Pressure needed to reach a target volume per atom in CdCuSn2O4 (P4mm)

We look for the pressure at which the volume per atom of CdCuSn2O4 (P4mm) equals 16.21 Å³, allowing a tolerance of 0.07 Å³. The answer comes from calculations with optB88-vdW in SIESTA. The data set covers the settings 0, 1, 2 and 3 GPa and no others.

A first calculation at 0 GPa yields 16.76 Å³. Because pressure lowers the volume per atom, a result that is too high tells us which side to search on. The next run uses 1 GPa and gives 16.21 Å³. That result is close enough to the target of 16.21 Å³, and no further runs are needed.